The biaxial strain in the (10-10) plane giving a maximum atomic spin moment of 2.13 μB ± 0.02 μB for Mn3PtN (R-3m) is sought. Runs are made with PBEsol in GPAW. The available settings are limited to 0, +1, +2 and +3 %.

Run 1, at 0 %: 2.01 μB. With the first value too low and the first setting already at the edge of the range, all remaining candidates lie on one side. The run at +2 % followed, giving 2.26 μB. By a straight line through the two latest results, the target lies at about +1.0 %. The run at +1 %, nearest to it, gives 2.14 μB. This is within the tolerance, and the search ends.